### Finding the biaxial strain in the (110) plane that gives HfC (rock salt) a target mean nearest-neighbour distance

The mean nearest-neighbour distance of HfC (rock salt) should come to 2.341 Å, within 0.002 Å. I search over the biaxial strain in the (110) plane, with PBE in GPAW. Only -3, -1.5, 0, +1.5 and +3 % can be computed, so I stay with those.

I start at 0 %. It gives 2.328 Å. The value so far is too low. Since stretching a crystal usually moves its atoms apart, I moved to +3 %, which gave 2.347 Å. Drawing a straight line through the last two results, I expect the target at about +2.1 %. At +1.5 %, the nearest setting, the result is 2.337 Å. Neither +1.5 % nor +3 % is within the tolerance, although the target falls between their results. Closest: +1.5 %, giving 2.337 Å. Linear interpolation puts 2.341 Å at about +2.1 %.